### Finding the pressure that gives Pb4SeS3 (R-3m) a desired band gap

Calculations with PW91 in SIESTA are used to determine the pressure at which Pb4SeS3 (R-3m) reaches a band gap of 0.50 eV, allowing a deviation of 0.02 eV. Calculations are available only at 0, 1.5, 3 and 6 GPa, so the answer can be given only in terms of these settings.

At 6 GPa, the initial run produces 0.25 eV. With the first run at one end of the range producing a value that was too low, only settings lying on one side were left to examine. Of these, 1.5 GPa came next, and the result was 0.47 eV.

Continuing in the same direction, since the last step did not go far enough, the next run at 0 GPa gives 0.55 eV. The search ends without a setting that meets the tolerance. The target of 0.50 eV lies between the results at the neighbouring settings 0 GPa and 1.5 GPa, yet neither comes close enough, the nearer being 1.5 GPa with 0.47 eV. A straight line between the two results would reach the target at about 0.9 GPa.